The aim is to find the biaxial strain in the (100) plane for which Ta2VC3 (Immm) has an in-plane stress of -18.538 GPa, to within 2.000 GPa. Calculations with PBEsol, carried out in VASP, serve this purpose. The set of permitted settings comprises -2.4, -1.2, +1.2 and +2.4 % and nothing beyond these.

An initial calculation at -1.2 % yields -8.643 GPa. It is known that more stretching needs more tensile stress. As the value at this stage is too high, the search proceeds to -2.4 %, which gives -18.212 GPa. The value falls within the accepted tolerance, which brings the search to an end after two runs.